Target: an effective hole mass of 0.82 mₑ for AsI3 (R-3), within 0.01 mₑ. Parameter: pressure. Method: rev-vdW-DF2 in VASP. Settings other than 0, 0.5, 1 and 1.5 GPa cannot be run.

The first run, at 0.5 GPa, gives 0.86 mₑ. The value is too high, and the direction of change is not yet known, so a second run is made at 1 GPa, giving 0.79 mₑ. No setting satisfies the tolerance. The neighbouring settings 0.5 GPa and 1 GPa bracket the target of 0.82 mₑ, and of these 1 GPa comes closest, with 0.79 mₑ. Interpolating linearly between them places 0.82 mₑ at about 0.79 GPa.